Screening single layers by ionisation energy

Among 12 single layers, which one reaches an ionisation energy of 8.572 eV, to within 0.100 eV? Candidates are calculated one by one with PBE0@PBE in GPAW. Before these calculations, all structures were relaxed with PBE+D3(BJ).

Below, the candidates are listed with their band gap, taken from earlier calculations.

| candidate | band gap (eV) |
|---|---|
| MgCdCl4 | 6.50 |
| WSe2 | 2.87 |
| InSe | 3.01 |
| Zr2Se3S | 1.96 |
| ZrMo2O8 | 5.75 |
| HfPtS4 | 2.14 |
| Ga5In3Se8 | 3.19 |
| HfS3 | 2.72 |
| Ga2SeS | 3.83 |
| ZrHf3Se4S4 | 2.21 |
| AlCl3 | 7.78 |
| PtO2 | 3.98 |

For single layers, earlier results suggest that a larger band gap mostly goes with a higher ionisation energy, and the choice of candidates follows this. Ga2SeS is calculated first and gives 6.879 eV. The value falls short, so I move to ZrMo2O8, where the band gap is larger (5.75 eV). It gives 10.371 eV. The result is above the target. I turn to a crystal with a smaller band gap, PtO2 (3.98 eV), which gives 8.616 eV. The search is complete after three runs, since this crystal is the one that was looked for.